This section finds the pressure that gives TiRu (CsCl type) a Debye temperature of 512 K. The tolerance is 1 K. PBEsol calculations in VASP are used. Calculations can be done at 0, 3, 6 and 9 GPa only.

At 0 GPa, the first run gives 503 K.

The starting setting was at the edge of the range, and its value is too low. So the search can only move one way. Next is 3 GPa, with a result of 512 K.

The target is met within the tolerance, and the search is complete.